## Search for a given band gap among crystals of two elements

The aim is to identify, among 14 crystals of two elements, a crystal whose band gap is 0.430 eV within 0.060 eV. Calculations with PBEsol in Elk are performed on one candidate at a time. Prior to these calculations, the structures were relaxed with HSE06.

The mean atomic mass of each candidate is already known and is listed in the following table.

| candidate | mean atomic mass (u) |
|---|---|
| CdTe (zinc blende) | 120 |
| BN (zinc blende) | 12 |
| SiC (zinc blende) | 20 |
| Cu3As (ReO3 type) | 66 |
| Cu3P (ReO3 type) | 55 |
| SiGe (P6_3mc) | 50 |
| BAs (zinc blende) | 43 |
| InP (wurtzite) | 73 |
| SnO2 (rutile) | 50 |
| GeC (zinc blende) | 42 |
| WO3 (ReO3 type) | 58 |
| PbSe (rock salt) | 143 |
| CdSe (wurtzite) | 96 |
| BeTe (zinc blende) | 68 |

Among crystals of two elements, previous calculations indicate that a higher mean atomic mass generally accompanies a smaller band gap. The search is directed accordingly.

Starting with InP, the calculated band gap amounts to 0.574 eV. Since the value exceeds the target, the search turns to a crystal with a higher mean atomic mass, namely CdSe (96 u). The result is 0.471 eV. With this value the search is complete, as this crystal meets the requirement.